The strain along [110] under uniaxial stress at which the transverse strain of CoPt3 (Cu3Au type) reaches −0.3 %, within 0.1 %, was determined by calculations with BEEF-vdW in VASP 6.6.1. Runs can only be carried out at the following settings: -1.5, -0.75, +0.75 and +1.5 %.

First, a run at −0.75 % was made, giving 0.2 %.

So far the value is too high. The next setting, +0.75 %, was picked on the side indicated by the fact that a crystal that is stretched in one direction usually shrinks across it, and it gave −0.2 %. With this result the target of −0.3 % is reached within the tolerance, and the search was ended after two runs.